The question addressed here was at which thickness of a film with (11-20) faces the electron affinity of MgZnO2 (P3m1) would equal 2.890 eV to within 0.010 eV. It was answered with PBE0@PBE calculations in GPAW. Before the properties were calculated, each structure had been relaxed at the PBE level. The grid of settings comprised 4.9, 6.6, 8.2 and 9.9 Å only.

Starting at 9.9 Å, we obtained 3.122 eV. A value that was too high came from the first run, which used an extreme setting. The remaining settings all lay on one side, so 6.6 Å was taken next, with a result of 3.007 eV. Since the previous step was in the correct direction but too small, a run at 4.9 Å, further along, was carried out. It yielded 2.887 eV. With this result inside the tolerance, the search ended.